The band gap across crystals of space group P1 and how to locate a target value

Which of these 9 crystals of space group P1 has a band gap of 2.448 eV, within 0.100 eV? We calculate the band gap with PBEsol in VASP, one candidate at a time. Before starting, it helps to look at what is already known. The mean nearest-neighbour distance of each candidate has been calculated before and is given below.

```
candidate      mean nearest-neighbour distance (Å)
Sn6TeSe3S4                                  2.7271
Si3Sn3C4                                    1.9145
Al4Cu4Te3SeS4                               2.3574
HfTi7O16                                    1.8884
La9Pd5Pt                                    2.9562
Si10Ge5C                                    2.2277
Mg2AsP7                                     2.2790
Zn4Cd6Te3SeS6                               2.4572
Mg4SiGe2SnN8                                1.8913
```

We can use what is known about crystals of space group P1. In earlier results, those with a larger mean nearest-neighbour distance mostly had a smaller band gap, and we choose the next candidate accordingly.

Our first calculation is for Si10Ge5C, with a result of 0.000 eV. Too low. We therefore choose HfTi7O16, with a smaller mean nearest-neighbour distance of 1.8884 Å, and obtain 2.409 eV. This crystal is the one we were looking for, since its result lies within the tolerance of the target.